Among 9 crystals that contain arsenic, we seek a volume per atom of 26.13 Å³, within 0.90 Å³. Each trial is one PBE calculation in VASP. Each candidate's mean atomic mass is available from the start:

| candidate | structure | mean atomic mass (u) |
|---|---|---|
| B3AsN2 | P3m1 | 23 |
| InAsS4 | P4/mmm | 53 |
| Ga3In2As5 | I-4m2 | 81 |
| B3AsN2 | I-4m2 | 23 |
| In3Sb2As | I4/mmm | 110 |
| Ca2CuAs3 | Immm | 61 |
| GaAs2 | P-3m1 | 73 |
| Mg2As | P6/mmm | 41 |
| Ca3AsP | Pm-3m | 45 |

Earlier results for crystals that contain arsenic show that a higher mean atomic mass mostly goes with a larger volume per atom. This guides the choice.

The search begins with B3AsN2 (P3m1), giving 8.40 Å³. Too low, so the next pick has a higher mean atomic mass: GaAs2, 73 u, giving 24.74 Å³. A linear estimate places the target at about 77 u in mean atomic mass. Of the remaining crystals, Ga3In2As5 (81 u) is nearest. Result: 25.99 Å³. The search ends here: this crystal is the one sought, after three runs.